The question is which share of I replaced by Br brings the lattice parameter a of CdHg3I8 (Pmm2) to 4.1528 Å within 0.0100 Å. It is answered by runs with MACE-MPA-0+D3(BJ) in MACE. The available settings are limited to 0, 37.5, 62.5, 75 and 100 %.

The first run is at 75 % and gives 4.2510 Å. The result lies above the target. The direction is not yet known from a single run. A second run at 37.5 % gives 4.3151 Å. The step went the wrong way. Next is 100 %, on the opposite side. It gives 4.1592 Å. This is within the tolerance. The search ends.